This search looks for the biaxial strain in the (100) plane at which the volume per atom of TaAl3 (I4/mmm) hits 15.45 Å³ to within 0.02 Å³, using PBEsol as implemented in CP2K 2026.2. Calculations can be done at -1.5, -1, -0.5 and 0 %, and at no other setting.

Starting point: 0 %, which gives 15.78 Å³. Our last value was too high, and since stretching a crystal usually gives it more volume, we know where to look next. The run at -1 % gives 15.56 Å³. A linear estimate from the last two runs points to about -1.50 %. We run at the closest available setting, -1.5 %, and get 15.45 Å³. That is close enough to 15.45 Å³ to count, so the search ends after three runs.

The runs described above are listed below in the order in which they were made.

| strain (%) | volume per atom (Å³) |
|---|---|
| 0 | 15.78 |
| -1 | 15.56 |
| -1.5 | 15.45 |